We want the biaxial strain in the (100) plane at which the band gap of Ag2GeS3 (Cmc2_1) comes to 1.518 eV, give or take 0.010 eV, and we are finding it with G0W0@r2SCAN in VASP 6.6.1. The crystal structures were relaxed beforehand with HSE06. Runs are only possible at 0, +0.8, +1.6 and +2.4 %.

At 0 %, the starting point, the result is 1.690 eV. A value that is too high from the very end of the range narrows things down to one side. Our next run therefore used +0.8 %, and it returned 1.607 eV. Following a straight line through the last two runs, the target should be near +1.66 %. At +1.6 %, the nearest setting available, we get 1.521 eV. With that inside the tolerance, we can stop. The search used three runs altogether.